### Finding the biaxial strain in the (001) plane at which Mn3Co3Sn2 (P-4m2) reached a chosen volume per atom

I wanted to know at which biaxial strain in the (001) plane the volume per atom of Mn3Co3Sn2 (P-4m2) would come to 13.045 Å³, within 0.010 Å³. This was worked out with PBEsol calculations in VASP 6.6.1. Calculations could be done only for the settings -2.4, -1.6, -0.8 and 0 %, and no values between or beyond these were available.

A first run was made at 0 %. It gave 13.339 Å³. At this point the value was too high. From physics, stretching a crystal usually gives it more volume. Following this, -1.6 % was run next and gave 13.148 Å³. From a straight line through the two most recent runs, the target lay at about -2.46 %. The next run was made at -2.4 %, the nearest available setting, and gave 13.041 Å³. This was within the tolerance of the target, so the search ended.